## Effect of share of Cu replaced by Ni on the Young's modulus of Cu (fcc)

Target: a Young's modulus of 262.51 GPa for Cu (fcc), within 10.00 GPa. Setting varied: share of Cu replaced by Ni. Method: PBEsol in the unnamed code. The data set covers 25, 50, 75 and 100 % and no other settings.

The first run, at 100 %, gives 289.43 GPa. At the end setting of the first run, the value was too high. So the search can only move one way. 50 % comes next, with a result of 192.05 GPa. A straight line through the last two runs reaches the target at about 86 %. The nearest available setting is 75 %. It gives 240.48 GPa. No available setting works. 75 % gives a result on one side of 262.51 GPa and 100 % on the other. They are neighbours. Both miss the tolerance. The nearest result is 240.48 GPa, from 75 %. Interpolating between the two gives about 86 %.